The aim is to find the biaxial strain in the (010) plane at which the in-plane stress of WMo3S8 (Pmm2) reaches -2.05 GPa, within 0.40 GPa. Calculations with CHGNet 0.3.0+D3(BJ) in the chgnet package are used to answer this. Only the settings -1.6, -0.8, +0.8 and +1.6 % were available for the runs.

Starting from +0.8 %, the first result is 1.98 GPa. At this point the result is too high. It is known that more stretching needs more tensile stress. This points the search toward -0.8 %, where the value is -1.83 GPa. Since this falls within the tolerance, the search is finished.